# Search over strain along [001] under uniaxial stress for a chosen mean nearest-neighbour distance of KLaHf2O6 (I-42m)

The aim was to find the strain along [001] under uniaxial stress at which the mean nearest-neighbour distance of KLaHf2O6 (I-42m) reached 2.226 Å, within 0.001 Å. This was determined by calculations with vdW-DF in SIESTA. Only the settings -1.5, 0, +1.5 and +3 % were open to calculation.

The search began at 0 %, where the calculation gave 2.221 Å. +3 % was tried next and gave 2.232 Å. It had been chosen because the value was too low and because stretching a crystal usually moves its atoms apart. The straight line through the two most recent results crossed the target near +1.4 %. At +1.5 %, the nearest available setting, the result was 2.226 Å. This lay within the tolerance, and no further settings were tried.